I need the biaxial strain in the (001) plane at which Ge2SiN4 (Cc) has a minimum direct gap of 2.300 eV, with a tolerance of 0.060 eV. To find it I ran PBEsol calculations in VASP at several settings. Only the following settings can be run: -2.4, -1.2, 0, +1.2 and +2.4 %.

My first setting was -1.2 %, which gives 2.846 eV.

The result lies above the target. To see which way the value moves, I made a second run at -2.4 %. It comes out at 2.941 eV.

Wrong direction. The next run is at +1.2 %, on the other side, with 2.458 eV.

The straight line through the last two results meets the target at about +2.4 %. At +2.4 %, the closest setting, the result is 2.183 eV.

I have to report that none of the settings fits. +1.2 % and +2.4 % are neighbours and bracket 2.300 eV, but both are outside tolerance. Of the two, +2.4 % is closer at 2.183 eV. A linear estimate between them gives about +1.9 %.

For reference, I have collected all runs in the table that follows, in the order in which they were made.

| strain (%) | minimum direct gap (eV) |
|---|---|
| -1.2 | 2.846 |
| -2.4 | 2.941 |
| 1.2 | 2.458 |
| 2.4 | 2.183 |